# Finding the strain along [001] under uniaxial stress at which Ba2TaBiO6 (Fm-3m) reaches a set transverse strain

For Ba2TaBiO6 (Fm-3m), the transverse strain depends on the strain along [001] under uniaxial stress. Runs with PET-MAD-S 1.6+D3(BJ) in UPET find the strain along [001] under uniaxial stress that gives 0.11 %, within 0.03 %. The choice of setting is limited to -1.5, -0.75, +0.75 and +1.5 %.

Start at -1.5 %. The run gives 0.27 %. Result so far: too high. From physics, a crystal that is stretched in one direction usually shrinks across it. The search therefore continues with -0.75 %, which gives 0.13 %. The result is close enough to the target. No further run is needed.